Which biaxial strain in the (10-10) plane gives ScB2 (P6/mmm) a volume per atom of 9.699 Å³, within 0.030 Å³? Runs with PBEsol in the unnamed plane-wave code settle this. Restrict the search to -1.6, -0.8, 0, +0.8 and +1.6 %, since these are the only settings at which runs can be carried out.

The first run, at 0 %, gives 9.828 Å³. The current result is too high. Given that stretching a crystal usually gives it more volume, −1.6 % is the sensible next choice, and it yields 9.554 Å³. A straight line through the last two runs reaches the target at about −0.75 %. The nearest available setting is −0.8 %, which gives 9.690 Å³. That is close enough to the target, so we stop here.